This search asks which biaxial strain in its plane gives ReWO6 (single layer) a mean nearest-neighbour distance of 1.8207 Å, with a tolerance of 0.0020 Å. The answer comes from a series of calculations with PBE in the unnamed plane-wave code. Only 0, +1.2, +2.4 and +4.8 % are available as settings for the runs, and any answer must be chosen from among them.

Our first calculation, at 0 %, yields 1.8090 Å. Because the current value is too low, we need to push it the other way. Here a basic physical fact helps: stretching a crystal usually moves its atoms apart. Following it, we choose +2.4 % and obtain 1.8259 Å. Using a straight line through the last two points, we estimate that the target lies at about +1.7 %. The run at +1.2 %, the nearest available setting, yields 1.8172 Å. No setting hits the target 1.8207 Å within the tolerance. It lies between the results for +1.2 % and +2.4 %, two neighbouring settings, and +1.2 % is the nearer of them, with 1.8172 Å. A straight line between those two results would meet the target at about +1.7 %.